## Identifying a crystal with a given minimum direct gap among films that contain phosphorus

Objective: one of 12 films that contain phosphorus with a minimum direct gap of 1.77 eV, to within 0.09 eV. Method: r2SCAN+rVV10 in the unnamed plane-wave code, one candidate per run. For each candidate, the mean nearest-neighbour distance is available from earlier calculations and is given in the table below.

\begin{tabular}{lrrr}
\hline
candidate & crystal structure & film & mean nearest-neighbour distance (Å) \\
\hline
LaZnPO(100) & P4/nmm & 8.0 Å & 2.32 \\
BeCdSn2P4(100) & I-4 & 14.2 Å & 2.31 \\
In6SbAs2P3(10-10) & P31m & 12.8 Å & 2.57 \\
AlGaIn3P5(010) & Cm & 8.1 Å & 2.40 \\
HgP4(010) & P2\_1/c & 7.8 Å & 2.26 \\
BP(110) & zinc blende & 6.4 Å & 1.91 \\
SrCaCu2P2(11-20) & P-3m1 & 4.0 Å & 2.42 \\
Al4GaP5(100) & Imm2 & 7.8 Å & 2.33 \\
Li3PS4(100) & I-42m & 11.1 Å & 2.16 \\
AlP(10-10) & wurtzite & 6.7 Å & 2.30 \\
Al4SbAsP2(11-20) & R3m & 6.0 Å & 2.39 \\
Al3GaP2N2(11-20) & P3m1 & 3.5 Å & 1.97 \\
\hline
\end{tabular}

Among films that contain phosphorus, previous calculations indicate that those with a larger mean nearest-neighbour distance mostly have a smaller minimum direct gap, which is used to select the next candidate.

The search starts with Li3PS4(100): 2.68 eV. Since the result is too high, the next candidate has a larger mean nearest-neighbour distance. Al4GaP5(100), with 2.33 Å, gives 1.75 eV. The crystal therefore matches the target of 1.77 eV within tolerance, after two runs.